### Screening crystals of space group R-3m for a chosen value of the maximum zone-centre phonon frequency without LO shift

The task is to find, among 14 crystals of space group R-3m, a crystal whose maximum zone-centre phonon frequency without LO shift is 137.4 cm⁻¹ to within 20.0 cm⁻¹. Candidates are computed one by one with MACE-MPA-0 in MACE 0.3.16.

The table below gives the known mean atomic mass of each candidate.

| candidate | mean atomic mass (u) |
|---|---|
| Cd2Pb3Te4Se | 143.58 |
| BeSnSe2 | 71.42 |
| CaAg4As2 | 88.77 |
| NiCu2Pt | 95.22 |
| Nb2CO | 53.46 |
| Ni3Pd | 70.62 |
| Ba2In2HgO6 | 72.81 |
| TiV2C2 | 34.75 |
| Ga2Fe3Mo3 | 74.35 |
| HfNb3O8 | 48.77 |
| TiCu | 55.71 |
| LiAlO2 | 16.48 |
| Ti4VN5 | 31.24 |
| Zn2Sn3O5 | 56.69 |

We choose with a rule drawn from earlier results for crystals of space group R-3m: a higher mean atomic mass mostly means a lower maximum zone-centre phonon frequency without LO shift. We calculate Ba2In2HgO6 first and obtain 607.6 cm⁻¹. That is too high, so next we take a crystal with a higher mean atomic mass: Cd2Pb3Te4Se, whose mean atomic mass is 143.58 u. It gives 129.7 cm⁻¹. The search is therefore over: this crystal meets the requirement.